Among 15 films with (010) faces, the aim is to find one with an electron affinity of 4.156 eV, within 0.090 eV, calculating one candidate at a time with PBE in GPAW.

The table below lists the band gap of each candidate, taken from earlier calculations.

| candidate | crystal structure | film | band gap (eV) |
|---|---|---|---|
| Al3BP4(010) | Cm | 7.4 Å | 1.603 |
| GaAlSb2(010) | Pmc2_1 | 22.7 Å | 0.569 |
| YScInN3(010) | Imm2 | 9.5 Å | 1.288 |
| In5As2P3(010) | Cm | 8.6 Å | 1.031 |
| Ag2O3(010) | Fdd2 | 13.0 Å | 0.235 |
| Mg2CdHgTe4(010) | Cm | 7.0 Å | 1.658 |
| Si2Ge(010) | Imm2 | 11.8 Å, H-capped | 0.983 |
| MgZnO2(010) | Pmc2_1 | 17.0 Å | 2.039 |
| Ge2BiSbTe5(010) | Cm | 6.2 Å | 0.844 |
| Ge2Sn2Te3Se(010) | Cm | 6.5 Å | 0.641 |
| AlGa2SbAs2(010) | Cm | 6.3 Å | 0.242 |
| ZnCd2SeS2(010) | Imm2 | 8.3 Å | 1.468 |
| Ba2LaTaO6(010) | C2/m | 6.1 Å | 2.116 |
| ZrHfO4(010) | Pc | 5.3 Å | 3.908 |
| Sb4Te3Se3(010) | C2/m | 4.1 Å | 1.510 |

Earlier results for films with (010) faces show that those with a larger band gap mostly have a smaller electron affinity. This guides the choice among the candidates. Starting with YScInN3(010), the calculation gives 2.597 eV. To bring the value up, the next candidate is Ag2O3(010), whose band gap is smaller at 0.235 eV. The result is 6.386 eV. From a straight line through the last two points, a band gap of about 0.855 eV should meet the target. The nearest candidate left is Ge2BiSbTe5(010), at 0.844 eV, giving 3.770 eV. The last two results, joined by a straight line, point to a band gap of about 0.754 eV. With 0.641 eV, Ge2Sn2Te3Se(010) comes closest of the remaining candidates. Its result is 4.158 eV. Here the tolerance is met, and this crystal is the one that was looked for.